# Protocol: finding a chosen effective electron mass within a set of crystals of space group Imm2 that contain oxygen

Which of 11 crystals of space group Imm2 that contain oxygen has an effective electron mass of 0.25 mₑ, within 0.02 mₑ? The effective electron mass is calculated for one candidate at a time with PBEsol in GPAW 26.7.0. Earlier calculations give the minimum direct gap for every candidate, as the following table shows.

```
candidate     minimum direct gap (eV)
SiGeSn2O8                        1.66
HfSi2SnO8                        2.84
Si2GeSnO8                        2.58
Si2N2O                           4.79
Mg2Cd2SiGeO8                     1.72
Sn2Pb4Sb2O13                     1.72
SiGeO4                           3.87
Hf2SiSnO8                        2.48
BaTi2SnO6                        1.84
SrCaZr2O6                        3.72
ZrSi2GeO8                        2.61
```

The choice of candidates is guided by a trend seen in earlier results for crystals of space group Imm2 that contain oxygen: where the minimum direct gap is larger, the effective electron mass is mostly larger as well.

1. We start with Hf2SiSnO8. Its effective electron mass comes out as 0.39 mₑ.
2. Because the last result exceeds the target, Mg2Cd2SiGeO8 is taken next for its smaller minimum direct gap of 1.72 eV. Its result is 0.28 mₑ.
3. The result lies above the target, which points to a smaller minimum direct gap. The next candidate is SiGeSn2O8, with 1.66 eV, and it gives 0.24 mₑ.

With this the search is complete. This crystal meets the target of 0.25 mₑ within the tolerance.